The in-plane stress of ZnTl2GeSe4 (I-42m) is to be brought to −1.406 GPa, within 0.100 GPa, by adjusting the biaxial strain in the (001) plane. All runs use PBEsol in VASP. Results can be obtained at -2, -1, +1 and +2 %. Intermediate or additional settings are not available.

The search begins at −1 %, which gives −0.645 GPa. At this stage the result is too high. It is known that more stretching needs more tensile stress. The search therefore moves to −2 %, where the value is −1.346 GPa. This meets the target within the tolerance. The search concludes after two runs.